The search covers 15 crystals that contain tellurium. Sought: a band gap of 2.623 eV within 0.100 eV, calculated with HSE06 in the unnamed plane-wave code, one candidate per run. The crystal structures were relaxed beforehand with r2SCAN. Each candidate's mean atomic mass is already available:

```
candidate,structure,mean atomic mass (u)
Cu2SiTe3,Imm2,89.7
Hg3TeS2,P3m1,132.2
CdAg2SiTe4,I-42m,108.3
Ga2CuAgTe3Se,Pc,96.6
Cd5TeSe3S,Imm2,95.9
HfTe,NiAs type,153.0
Li2YSbTe2Se2,P2/m,79.7
Ba2MgTeO6,Fm-3m,52.3
GaIn3Te2S4,Cm,79.8
GeSnTe2,R-3m,111.6
La4InTe3,I4/mmm,131.7
CdTe,wurtzite,120.0
Zn2HgTe3,I2_12_12_1,119.0
GaInTeS2,Cc,75.3
Pd2Te3,R-3,119.1
```

Earlier results for crystals that contain tellurium show that a higher mean atomic mass mostly goes with a smaller band gap. This guides the choice of the next candidate. For GeSnTe2, calculated first, the result is 0.494 eV. Since the value is below the target, Ba2MgTeO6 follows, with its lower mean atomic mass of 52.3 u. It gives 3.935 eV. Straight-line estimate: mean atomic mass 74.9 u. Next: GaInTeS2, at 75.3 u. Result 2.581 eV. That matches the target within tolerance. The search ends with this crystal.